The question is which strain along [100] under uniaxial stress brings the uniaxial stress of Zr4V4ReW3 (C2/m) to 2.22 GPa within 0.20 GPa. It is answered by runs with PET-OMat-S in UPET 0.3.1. The available settings are limited to -2, -1, +1 and +2 %.

The first run is at −1 % and gives −1.19 GPa. So far the value is too low. It is known that more stretching needs more tensile stress. This points to +1 % as the next setting. The result is 1.05 GPa. A straight line through the last two runs reaches the target near +2.0 %. The nearest available setting is +2 %, which gives 2.21 GPa. This matches the target of 2.22 GPa within the tolerance. The search stops here.